The strain along [001] under uniaxial stress needed for a set transverse strain of SiGeSn (Pmm2)

Which strain along [001] under uniaxial stress brings the transverse strain of SiGeSn (Pmm2) to -0.452 % within 0.050 %? PBEsol runs in VASP decide it. Settings other than -1.5, -0.75, +0.75 and +1.5 % cannot be run.

At +0.75 % the result is -0.220 %.

Because a crystal that is stretched in one direction usually shrinks across it and the current value is too high, +1.5 % is tried next. It gives -0.438 %. This lies within tolerance. No further runs are needed.